For W4TeSe7 (P3m1), which biaxial strain in the (0001) plane gives a band gap of 0.57 eV within 0.02 eV? Calculations with SCAN in GPAW 26.7.0 answer this. Structures were not relaxed in these runs. They had been relaxed earlier with PBE+D3(BJ). The run grid is fixed at 0, +1, +2 and +3 %. Points between these settings cannot be run.

At 0 %, the first calculation gives 0.81 eV.

The first run used a setting at the end of the range. Its result was too high. Only settings on one side remain. The next run uses +1 %. It gives 0.75 eV.

The last step went the right way but not far enough. Next is +2 %, further on. It gives 0.56 eV.

This falls within the tolerance, and the search is done.